# Biaxial strain in the (0001) plane required for a given strain normal to the plane of Ga2In2Se3S (P3m1)

The aim is to find the biaxial strain in the (0001) plane at which the strain normal to the plane of Ga2In2Se3S (P3m1) reaches 0.7 %, within 0.1 %. This is determined with PBE+D3(BJ) calculations in VASP. Runs are available at -2, -1, +1 and +2 % and at no intermediate or further settings.

The first calculation is done at +2 % and gives −1.5 %. It is known that a crystal that is stretched in a plane usually gets thinner across it. With the current value too low, this points to +1 % as the next setting. The run gave −0.7 %. A linear estimate from the last two results gives about −0.7 %. The closest setting that can be used is −1 %, and it gives 0.7 %. The result is within the tolerance, which ends the search. In total, three runs were needed.